Suppose we need the minimum direct gap of Mg3N2O8 (P2_1/c) to be 5.054 eV, to within 0.008 eV. At which strain along [001] under uniaxial stress does that happen? Calculations with PBE in VASP can tell us. Before you choose, check which settings are available. The calculations exist only for -2, -1, 0, +1 and +2 %.

At 0 %, the first run comes out at 5.139 eV. This value is above the target, and one point alone does not show the direction to move. A second run at +2 % gives 5.049 eV.

Since this lies within the tolerance, no further runs are needed. For a finer answer, interpolation between the runs puts exactly 5.054 eV at roughly +1.89 %.